r2SCAN calculations in VASP 6.6.1 locate the thickness of a film with (001) faces that gives AlAs (Pa-3) a band gap of 1.630 eV, within 0.030 eV. We can run calculations only at 3.5, 7, 10.4 and 13.9 Å.

A first calculation at 3.5 Å returns 2.200 eV.

The search opens at the extreme end of the range, and the result there is too high. That leaves settings on one side only. We run 10.4 Å next and obtain 1.638 eV.

This is close enough to 1.630 eV to meet the tolerance, so no further runs follow.